**Search over biaxial strain in the (10-10) plane for a target strain normal to the plane in KIn9Co2 (P6/mmm)**

This search looks for the biaxial strain in the (10-10) plane that brings the strain normal to the plane of KIn9Co2 (P6/mmm) to 2.23 % within 0.20 %. All runs use PBEsol in Quantum ESPRESSO. Runs are possible at -3, -1.5, +1.5 and +3 % only, so the answer has to be one of these settings.

The first run, at −1.5 %, gives 1.06 %.

It is known that a crystal that is stretched in a plane usually gets thinner across it. With the current value too low, this points to −3 %, and the result there is 2.12 %.

Here the target of 2.23 % is met within the tolerance, after two runs in total.